**Finding a crystal with a chosen formation energy among crystals that contain palladium**

Among 11 crystals that contain palladium, we search for one whose formation energy is -0.7340 eV/atom within 0.0300 eV/atom. The candidates are calculated one by one with PBEsol, using VASP. Earlier calculations provide the volume per atom of every candidate, as summarized in the following table.

```
candidate,structure,volume per atom (Å³)
LaGdPd4,F-43m,18.84
AlIn5Pd3,P3m1,20.71
Cu3Pd,Cu3Au type,12.23
CsRbPdCl6,F-43m,27.88
Pd2Ir3RuSi3,Amm2,13.93
CoPdSi4,I4_1/amd,13.99
Mn3Co3Pd,R3,10.80
GaNiPd2,Pmm2,13.44
Fe7Pd6Pt,P4/mmm,13.22
AlGaPdPt,P4mm,14.38
AgPd2Sn2,P3m1,19.08
```

In crystals that contain palladium, as earlier results show, the formation energy mostly decreases as the volume per atom becomes larger. This served as our guide in the search.

For LaGdPd4, the first candidate, the calculated formation energy is -0.8025 eV/atom. Since the value is too low, the next choice is AlGaPdPt, with a smaller volume per atom of 14.38 Å³. Its result is -0.7369 eV/atom. This is within the tolerance of the target value, so this crystal is the one we wanted and no further candidates need to be checked.